Which of 12 crystals of space group C2/m that contain oxygen has a minimum direct gap of 0.57 eV, within 0.10 eV? Candidates are calculated one at a time with PBEsol in CP2K 2026.2. The structures were relaxed beforehand with PBE. Candidates and their known mean atomic mass:

```
candidate  mean atomic mass (u)
InAu7O4                  129.80
ZrHf2TiO8                 52.01
Mg5ZnO6                   23.57
ZrHfTi2O8                 41.12
LiAu7O4                  120.81
Ga2O3                     37.49
ZrTiO4                    33.85
TiO2                      26.62
NaAu7O4                  122.15
Ca2TiTeO6                 35.16
CdSnO3                    55.82
Ba4TaGaO8                 66.28
```

Earlier results for crystals of space group C2/m that contain oxygen indicate that those with a higher mean atomic mass mostly have a smaller minimum direct gap, and the search uses this. Run 1: Ca2TiTeO6, giving 1.20 eV. This is too high, so the next candidate has a higher mean atomic mass: CdSnO3, with 55.82 u. It gives 0.61 eV. This is the crystal being looked for. The search ends after two runs.